### Screening crystals of space group R-3c by minimum direct gap

Which of the 9 crystals of space group R-3c reaches a minimum direct gap of 3.356 eV, within 0.100 eV, follows from calculations with r2SCAN+rVV10 in VASP, run for one candidate at a time. The geometries rest on a prior relaxation with r2SCAN, a different method from the one used for the values.

The candidates and their known mean atomic masses are as follows.

| candidate | mean atomic mass (u) |
|---|---|
| LaCrSe3 | 85.6 |
| MnCO3 | 23.0 |
| LaCrS3 | 57.4 |
| LaCrO3 | 47.8 |
| TaAgO3 | 67.4 |
| CdCO3 | 34.5 |
| FeBO3 | 22.9 |
| Cr2O3 | 30.4 |
| Al2O3 | 20.4 |

The search relies on a trend from earlier results for crystals of space group R-3c: where the mean atomic mass is higher, the minimum direct gap is mostly smaller. Starting with LaCrS3, the search obtains 0.767 eV. The result falls short of the target. The search moves to a lower mean atomic mass and takes MnCO3 (23.0 u), which gives 3.417 eV. The result for MnCO3, 3.417 eV, matches the target of 3.356 eV, and the search stops after two runs.